Which of 10 crystals of three elements has a maximum zone-centre phonon frequency without LO shift of 1018.7 cm⁻¹, within 20.0 cm⁻¹? We calculate the maximum zone-centre phonon frequency without LO shift one candidate at a time with GFN1-xTB in tblite 0.8.0.

For each candidate, the mean nearest-neighbour distance is known from earlier calculations and is shown below.

```
candidate        mean nearest-neighbour distance (Å)
InB5P6 (Amm2)                                  1.925
In4AsP3 (Amm2)                                 2.587
Si4Ge5Sn (R3m)                                 2.467
Ti4CN3 (Pmmm)                                  2.088
InB3P4 (P-4m2)                                 2.090
Ge5Sn4C (R3m)                                  2.408
Si2GeSn3 (P3m1)                                2.533
V2CN (P4/mmm)                                  2.039
Ge7Sn8C (F-43m)                                2.486
Ge5PbC6 (P3m1)                                 2.005
```

Earlier results for crystals of three elements show that those with a larger mean nearest-neighbour distance mostly have a lower maximum zone-centre phonon frequency without LO shift. This guides the choice of candidates.

The first result, for Ge5Sn4C, is 582.7 cm⁻¹. This is too low, so the next candidate has a smaller mean nearest-neighbour distance: InB5P6, with 1.925 Å. It gives 1023.6 cm⁻¹. This crystal falls within the tolerance and is therefore the match. The search took two runs.